### Search for a target band gap among films with (010) faces

Which of 15 films with (010) faces comes to a band gap of 2.039 eV, within 0.100 eV, was determined through successive PBEsol calculations in Quantum ESPRESSO, one candidate per run.

Earlier calculations give the mean nearest-neighbour distance for each candidate, as shown below.

| candidate | crystal structure | film | mean nearest-neighbour distance (Å) |
|---|---|---|---|
| ZnSiN2(010) | Pna2_1 | 6.2 Å | 1.76 |
| Ti2NiPtSi2(010) | P2_1/m | 7.4 Å | 2.38 |
| ScTaPt2(010) | Amm2 | 8.7 Å | 2.65 |
| AuBiO3(010) | Ama2 | 6.6 Å | 2.01 |
| CrPbO4(010) | Cmmm | 13.4 Å | 1.95 |
| CoNiSiGe(010) | Pmc2_1 | 5.8 Å | 2.24 |
| Na2LiN3O6(010) | Imm2 | 15.4 Å | 1.53 |
| Li2AlGaO4(010) | C2/m | 7.1 Å | 1.90 |
| ZnCd3Se4(010) | Cm | 4.2 Å | 2.47 |
| TiO2(010) | Pbcn | 5.5 Å | 1.83 |
| ZrTiSi4(010) | Amm2 | 7.2 Å | 2.49 |
| MgZnO2(010) | Cm | 8.2 Å | 1.92 |
| Na2MnCl4(010) | Pbam | 11.7 Å | 2.54 |
| Zr2HfAl3Ni3(010) | Amm2 | 11.8 Å | 2.52 |
| V2CoSe4(010) | C2/m | 6.7 Å | 2.32 |

Earlier results for films with (010) faces show that those with a larger mean nearest-neighbour distance mostly have a smaller band gap, and this trend guided the choice.

The initial candidate, AuBiO3(010), has a calculated band gap of 1.124 eV. Since the value falls short of the target, the next candidate is ZnSiN2(010), whose mean nearest-neighbour distance is smaller at 1.76 Å. Its result is 2.405 eV. According to a linear estimate, the target corresponds to a mean nearest-neighbour distance of about 1.83 Å. The candidate closest to this among those left is TiO2(010) (1.83 Å), with a result of 2.787 eV. The value for TiO2(010) departs from the expected trend, and the mean nearest-neighbour distance is therefore not all that counts. As the value is above the target, MgZnO2(010) is chosen next for its larger mean nearest-neighbour distance of 1.92 Å, and it gives 2.090 eV. Its result meets the target of 2.039 eV within the tolerance, which identifies it as the crystal sought.